### The share of Hf replaced by Zr at which Hf3Si3N8 (R3) reaches a target Debye temperature

For Hf3Si3N8 (R3), we search for the share of Hf replaced by Zr that gives a Debye temperature of 579 K within 5 K. The calculations use PET-OMat-S in UPET 0.3.1. Calculations are possible at 0, 33.3, 66.7 and 100 % and at no intermediate or further settings.

Our first run uses 0 % and returns 475 K. A first result below the target at the outermost setting leaves only one direction open. The search therefore turns to 33.3 % and finds 501 K.

The last step goes the right way but not far enough, so we continue to 66.7 % and obtain 532 K. Continuing in the same direction, we calculate at 100 % and get 576 K. This lies within the tolerance of the target, so the search ends.